Selecting from crystals that contain oxygen by elastic constant C33

The search covers 8 crystals that contain oxygen. Sought: an elastic constant C33 of 672 GPa within 20 GPa, calculated with r2SCAN+D3(BJ)-ATM in the unnamed code, one candidate per run. Candidates and their volume per atom from prior calculations:

| candidate | volume per atom (Å³) |
|---|---|
| GeO2 (rutile) | 9.259 |
| IrO2 (rutile) | 10.568 |
| Ba2TaAlO6 (P4/mmm) | 12.781 |
| LiAuO (I4/mmm) | 13.171 |
| SnO2 (rutile) | 12.025 |
| SnO (P4/nmm) | 17.365 |
| Ba2AlSbO6 (P4/mmm) | 12.754 |
| SiO2 (rutile) | 7.751 |

The choice of candidate relies on earlier results for crystals that contain oxygen, in which a larger volume per atom mostly came with a lower elastic constant C33.

The first candidate, SnO, gives 35 GPa. Being below the target, this result points to a crystal with a smaller volume per atom. IrO2, whose volume per atom is 10.568 Å³, gives 676 GPa. This crystal is the one sought. Search complete.